## Pressure required for a specified lattice parameter c in Al7CoCu4 (Cmm2)

For Al7CoCu4 (Cmm2), the pressure is varied until the lattice parameter c equals 8.41 Å within 0.02 Å. Each run is an r2SCAN calculation in VASP 6.6.1. Calculations can be carried out for 0, 4, 8 and 16 GPa only, and at no other setting.

Starting at 0 GPa, the calculation gives 8.52 Å. Value so far: too high. Known behaviour: pressure usually shortens the lattice parameters. Next setting: 8 GPa, result 8.32 Å. A straight line through the last two runs reaches the target at about 4.4 GPa. The nearest available setting is 4 GPa, which gives 8.41 Å. This is within tolerance of the target, and the search ends.